Worked example: the pressure at which HfAl2SnO6 (P4/mmm) reaches a given mean nearest-neighbour distance

We wish to know the pressure at which the mean nearest-neighbour distance of HfAl2SnO6 (P4/mmm) comes to 1.982 Å, give or take 0.001 Å. Calculations with PBE, carried out in VASP, will settle the question. The calculations can be carried out only at the following settings: 0, 2, 4 and 6 GPa.

The first run, at 0 GPa, gives 1.993 Å. As the current value is too high and pressure usually brings the atoms closer together, the search moves to 4 GPa. This gives 1.982 Å. We are within the tolerance, so the search is complete.